Using GPAW 26.7.0 and HSE06@PBE, the minimum direct gap is calculated for candidates from a set of 14 crystals of space group P2_1/m, one at a time, until a value within 0.100 eV of 2.039 eV is found. Atomic positions and cell parameters were taken from a preceding r2SCAN+D3(BJ) relaxation. Known values of mean atomic mass for all candidates:

| candidate | mean atomic mass (u) |
|---|---|
| MgSnO2 | 43.75 |
| BiSbTe3 | 142.71 |
| Ga3InSe4 | 79.98 |
| SbPO4 | 36.12 |
| SbAsO4 | 43.45 |
| WMoSe3S | 91.46 |
| Mo2TeSe2S | 84.92 |
| ZnSnO2 | 54.02 |
| HfS3 | 68.67 |
| ZrS3 | 46.85 |
| HfSeS | 96.51 |
| CdSnO2 | 65.78 |
| SnSeS | 76.58 |
| Mo2SeS3 | 61.18 |

The choice is guided by earlier results for crystals of space group P2_1/m: in these, the minimum direct gap is mostly smaller where the mean atomic mass is higher. Candidate 1: SnSeS. Calculated minimum direct gap: 1.667 eV. Below target. Selecting a lower mean atomic mass: HfS3, mean atomic mass 68.67 u, result 2.065 eV. The value lies within the tolerance around the target of 2.039 eV, so this crystal is the one sought.